**Setting the minimum direct gap of Al4Bi2O9 (Pbam) through the biaxial strain in the (001) plane**

The question here is at which biaxial strain in the (001) plane the minimum direct gap of Al4Bi2O9 (Pbam) reaches 3.30 eV, within 0.01 eV. I answered it with LAK calculations in VASP. Before these calculations, the structures had been relaxed with PBEsol. Keep in mind that we can run it at -2.25, -1.5, -0.75 and 0 %, and at no other setting.

The first run was at -1.5 %, with a result of 3.23 eV.
This is below the target, but a single run doesn't show which way to move. A second run at -0.75 % gave 3.27 eV.
Drawing a straight line through the last two results puts the target at roughly -0.19 %. The closest setting I could use was 0 %, and it gave 3.31 eV.
This result is close enough to 3.30 eV, so no further runs are needed. The search took three runs in total.